The aim was a band gap of 1.71 eV for Cs2PbO3 (Cmc2_1), with a tolerance of 0.01 eV, reached by varying the pressure. All runs were done in VASP 6.6.1 at the TPSS level. Runs were available for 0, 1, 2 and 4 GPa, and only for these.

A first run was made at 0 GPa. It gave 1.60 eV.

The first run used a setting at one end of the range and gave a value that was too low. The search therefore moved to the only side left and tried 2 GPa, which gave 1.71 eV.

This lay close enough to 1.71 eV, and the search was ended after two runs.